Searching crystals that contain antimony for a target transverse speed of sound

Here 13 crystals that contain antimony are searched for a transverse speed of sound of 2.80 km/s, within 0.05 km/s, with one candidate at a time calculated by MACE-MPA-0 in MACE. Already known for each candidate is the mean atomic mass, given in the following table.

| candidate | structure | mean atomic mass (u) |
|---|---|---|
| In4BiSbP2 | R3m | 106.5 |
| Al2In2SbP3 | Pm | 62.3 |
| KSrNbSbO6 | F-43m | 43.7 |
| Al2GaSbP2 | P3m1 | 51.2 |
| AlGa3InSb5 | Imm2 | 96.0 |
| Ga6SbAs2P3 | Pm | 65.2 |
| Ga4BSb2As3 | R3m | 75.8 |
| Ga3B2SbAs3N3 | P31m | 51.6 |
| GaB5Sb5As | Cm | 67.3 |
| Na2BiSbO4 | C2 | 55.1 |
| Al2In2Sb3N | Cmm2 | 82.9 |
| Al2GaBSb4 | Pmm2 | 77.7 |
| PdPt3Bi3Sb5 | P1 | 160.6 |

Earlier results for crystals that contain antimony show that those with a higher mean atomic mass mostly have a lower transverse speed of sound, which guides the choice among these candidates.

To begin with, PdPt3Bi3Sb5 is calculated and yields 1.78 km/s.

The value falls short, so the choice falls on a lower mean atomic mass: In4BiSbP2 (106.5 u) yields 1.60 km/s.

Here the rule of thumb fails: In4BiSbP2 moved the result away from the target, and the mean atomic mass is clearly not all that counts. The search proceeds. Next, because the value is too low, comes KSrNbSbO6, whose mean atomic mass of 43.7 u is lower. Its result is 3.47 km/s.

On a straight line through the two latest results, the target lies near a mean atomic mass of 66.2 u. Among the remaining candidates, Ga6SbAs2P3 (65.2 u) is closest and yields 2.77 km/s.

The crystal thus meets the target within the tolerance, and the search ended.